This entry searches 11 crystals that contain phosphorus for a volume per atom of 27.665 Å³, within 0.600 Å³. Each candidate is calculated in turn with PBEsol in VASP 6.6.1. The mean atomic mass is available for all candidates before the search. The list follows.

```
candidate            mean atomic mass (u)
AlInP2 (Pmn2_1)                        51
Al4AsP3 (I-42m)                        34
Ba4Pd8Sb4P3N (I4mm)                   100
AlGa7Sb2P6 (Pm)                        59
Li3AgPCl (R3m)                         33
VPO3 (R3m)                             26
In7Sb2P5 (R3m)                         86
InB2PN2 (I-4m2)                        33
CsSc2P2 (I4/mmm)                       57
Ga2In4Sb3P3 (C2)                       88
AlIn3P4 (R3m)                          62
```

Within crystals that contain phosphorus, the volume per atom is mostly larger where the mean atomic mass is higher. Earlier results show this trend. It guides which candidate comes next. The first run is for AlInP2. Its volume per atom is 22.742 Å³. This is too low. A crystal with a higher mean atomic mass is next: AlIn3P4, with 62 u. It gives 24.088 Å³. The last two points, joined by a straight line, reach the target near a mean atomic mass of 91 u. Ga2In4Sb3P3 is the nearest candidate left (88 u). It gives 27.558 Å³. This crystal is the one sought. The search ends.